Finding the share of Ga replaced by In that gives GaAs (zinc blende) a target bulk modulus

Calculations with MACE-MPA-0 in MACE are used to find out at which share of Ga replaced by In the bulk modulus of GaAs (zinc blende) equals 55.0 GPa, to within 0.3 GPa. Only the settings 0, 25, 50, 75 and 100 % can be computed.

At 75 %, the first calculation gives 54.2 GPa. That is lower than needed. To find out which way to go, a second run is made at 25 %, with the result 56.5 GPa. A linear estimate from the last two results places the target near 58 %. The next run is therefore at 50 %, the closest setting available, and it gives 55.6 GPa. The search ends without a setting inside the tolerance. Between 50 % and 75 %, two adjacent settings, the result passes through 55.0 GPa, yet neither run is close enough. The nearer one is 50 %, giving 55.6 GPa, and a linear estimate puts the target at roughly 61 %.